We want to find the biaxial strain in the (100) plane at which BeO (P4_2/mnm) has a density of 2.854 g/cm³, give or take 0.005 g/cm³. To get there, we run HSE06 in VASP 6.6.1. Keep in mind that the choices are 0, +1, +2 and +3 %. We can't do a run at any other setting.

At 0 %, the result is 2.929 g/cm³. The value so far is too high, and we know that stretching a crystal usually lowers its density. That points us to +2 %, which gives 2.855 g/cm³. This result meets the target within the tolerance, and with two runs made, we're finished.